For LaAl3C3 (P6_3/mmc), the biaxial strain in the (0001) plane giving an in-plane stress of -9.3 GPa, to within 0.8 GPa, was sought through a series of calculations with PBEsol in VASP. Only the settings -2.4, -1.2, +1.2 and +2.4 % were open to calculation.

A first calculation at +2.4 % yielded 7.2 GPa.

-1.2 % was tried next and gave -4.2 GPa. It had been chosen because the value was too high and because more stretching needs more tensile stress.

A linear estimate from the last two runs gave about -2.8 %, and the calculation was therefore made at -2.4 %, the nearest setting, yielding -8.9 GPa.

The target of -9.3 GPa was thereby met within the tolerance, and the search ended after three runs.